# Search among crystals of space group P3m1 for a given effective hole mass

This memo covers a search through 11 crystals of space group P3m1 for an effective hole mass of 0.53 mₑ, with a tolerance of 0.03 mₑ. I run PBEsol calculations in Quantum ESPRESSO on one candidate at a time.

The table below lists the band gap of each candidate from earlier calculations.

```
candidate    band gap (eV)
YScO3                3.652
ZnCd2Te2Se           0.317
MgCd2S3              1.467
Y2GaN3               0.976
InB2N3               0.514
Ga3In3AsP5           0.567
Be5CdSe6             1.418
YAlGa2N4             1.893
ScGaSb2              0.402
Al3Ga3As4P2          0.991
KAgB2H8              3.187
```

I picked the candidate using earlier results for crystals of space group P3m1, where the effective hole mass is mostly larger when the band gap is larger.

I began with Y2GaN3. Its effective hole mass comes out as 2.26 mₑ. Above the target, so next comes ScGaSb2, whose band gap is smaller at 0.402 eV. It gives 0.14 mₑ. From the last two runs, a straight line reaches the target at a band gap of about 0.508 eV. I took InB2N3 (0.514 eV), the nearest one left, and got 0.52 mₑ. This crystal meets the criterion, so I stopped after three runs.